We are looking for a crystal with a minimum optical phonon frequency of 119.0 cm⁻¹, within 5.0 cm⁻¹, among 10 crystals of three elements. The minimum optical phonon frequency of each candidate is calculated with PBEsol in the unnamed code, one by one.

The table below collects the bulk modulus of each candidate, taken from earlier calculations.

```
candidate  structure  bulk modulus (GPa)
Ba5Br8Cl2       P4/n               24.51
SnPI              Cm               24.04
TiTaB2        P4/mmm              226.56
AlGa4Co5      P4/mmm              200.17
In3NiAg         P3m1               86.50
VSiGe         P4/nmm              162.54
Zr2AlSb3       P-4m2              100.93
Al3Cu2Ru      P4/mmm              156.27
NbRuGe         P-6m2              227.77
InAg2Au        P-6m2              104.10
```

For crystals of three elements, earlier results show that bulk modulus and minimum optical phonon frequency tend to rise together: a higher bulk modulus mostly means a higher minimum optical phonon frequency. We use this to pick the next candidate.

InAg2Au goes first, and its minimum optical phonon frequency comes out at 50.0 cm⁻¹.

That is too low, so the next pick has a higher bulk modulus: AlGa4Co5, at 200.17 GPa. It gives 84.7 cm⁻¹.

That falls short of the target, which points to a higher bulk modulus. The choice is NbRuGe, with a bulk modulus of 227.77 GPa, and it comes out at 116.4 cm⁻¹.

This crystal fits the target of 119.0 cm⁻¹, and the search ends here.